Finding the strain along [010] under uniaxial stress that gives W4MoC5 (Cm) the wanted mean nearest-neighbour distance

The question here is at which strain along [010] under uniaxial stress the mean nearest-neighbour distance of W4MoC5 (Cm) reaches 2.1765 Å, within 0.0007 Å. I answer it with calculations using PBEsol in GPAW. For reference, the settings that can be run are -3, -2, -1 and 0 %. Values in between cannot be computed directly.

I start at 0 %, which gives 2.1852 Å. The value so far is too high. Since stretching a crystal usually moves its atoms apart, the next run moves to -1 %, which gives 2.1816 Å. From the last two runs, a linear estimate gives -2.4 %. The closest setting available is -2 %, and it gives 2.1763 Å. With this result inside the tolerance, the search is complete after three runs.